Using PySCF at the WC level, I search for the strain along a shortest lattice vector under uniaxial stress that brings the band gap of As2Se3 (single layer) to 0.57 eV, with a tolerance of 0.01 eV. Before these calculations, I relaxed the crystal structures with a different method, LDA. For this question I was limited to -2.4, -1.2, 0, +1.2 and +2.4 %.

My first run, at −1.2 %, gives 0.79 eV. The value lies above the target. With only one point I cannot tell the direction, so I try −2.4 % next and obtain 0.86 eV. A linear estimate from the last two points gives about +2.6 %. I therefore run at +2.4 %, the nearest available setting, and get 0.57 eV. This is close enough to 0.57 eV to meet the tolerance, and I stopped there.

The table below lists all runs described above, in the order in which I performed them.

| strain (%) | band gap (eV) |
|---|---|
| −1.2 | 0.79 |
| −2.4 | 0.86 |
| 2.4 | 0.57 |